Calculations with rev-vdW-DF2 in VASP are used to find the pressure at which the mean nearest-neighbour distance of ZnPbS2 (P-6m2) comes to 2.4617 Å, to within 0.0006 Å. Calculations are available only at 0, 0.5, 1 and 1.5 GPa.

Starting at 0 GPa, the calculation gives 2.4659 Å. Because pressure usually brings the atoms closer together, a value that is too high points to 1 GPa as the next setting. This run gives 2.4577 Å. A straight line through the two most recent results suggests the target near 0.51 GPa. The closest available setting is at 0.5 GPa, and there the value is 2.4618 Å. This satisfies the tolerance. The search therefore ends, having required three runs in total.